I search 10 crystals of the CsCl type for a minimum direct gap of 1.94 eV, within 0.10 eV, calculating each candidate in turn with PBE in FLEUR. For the structures, I used the result of a relaxation with PBEsol done before these runs. I start from the known mean atomic mass of the candidates, listed here.

| candidate | mean atomic mass (u) |
|---|---|
| RbI | 106.18 |
| KBr | 59.50 |
| TlI | 165.64 |
| CsCl | 84.18 |
| CsBr | 106.41 |
| TlBr | 142.14 |
| AgCl | 71.66 |
| TlCl | 119.91 |
| RbBr | 82.69 |
| RbCl | 60.46 |

Earlier results for crystals of the CsCl type show that those with a higher mean atomic mass mostly have a smaller value of minimum direct gap. I use this to choose the next candidate.

The search begins with TlBr. Its minimum direct gap is 1.70 eV. Since this falls short, the next candidate should have a lower mean atomic mass. I choose TlCl, at 119.91 u, and get 1.93 eV. The result lies within the tolerance, so this crystal is the one sought.